At which strain along [010] under uniaxial stress does the minimum direct gap of Si2CN4 (P2_1/m) reach 2.46 eV, to within 0.02 eV? Calculations with PBEsol in the unnamed code answer the question. The available runs cover -1, 0, +1 and +2 % and nothing in between.

At 0 %, the first calculation yields 2.38 eV. This falls short of the target, but with only one result the direction is unclear. A second run at +1 % gives 2.18 eV. That was the wrong direction, so the next run is at -1 %, on the other side. It gives 2.46 eV. This result falls inside the tolerance, and the search stops here.